Pressure as a control on the mean nearest-neighbour distance of ZrTiO4 (R-3m)

We ask at which pressure the mean nearest-neighbour distance of ZrTiO4 (R-3m) reaches 2.072 Å, within 0.001 Å, and answer with PBEsol calculations in VASP 6.6.1. Runs are available at 0, 1.5, 3 and 6 GPa and at no other setting.

We start at 0 GPa and obtain 2.088 Å. The value so far is too high. Since pressure usually brings the atoms closer together, the search moves to 1.5 GPa, which gives 2.084 Å.

From the last two runs, a linear estimate puts the target at about 6.0 GPa. The run at 6 GPa, the nearest available setting, returns 2.072 Å. This falls inside the tolerance, and no further run is needed.